ZnS (zinc blende): adjusting thickness of a film with (110) faces to reach a given electron affinity

Using GPAW at the PBE0@PBE level, we searched for the thickness of a film with (110) faces giving ZnS (zinc blende) an electron affinity of 2.541 eV, within 0.020 eV. Relaxation of the structures had been done with PBEsol ahead of these runs. We can carry out calculations at 3.8, 7.6, 11.4 and 15.1 Å, and at no other settings.

The first run, at 11.4 Å, gives 2.935 eV. The value lies above the target, so a second point at 7.6 Å was calculated to fix the direction. It gives 2.861 eV.

That step went the right way but not far enough, so we moved on to 3.8 Å, which gives 2.555 eV. That is within the tolerance of the target, so the search stops here.

The table below summarises each run in turn, in the order carried out.

| thickness (Å) | electron affinity (eV) |
|---|---|
| 11.4 | 2.935 |
| 7.6 | 2.861 |
| 3.8 | 2.555 |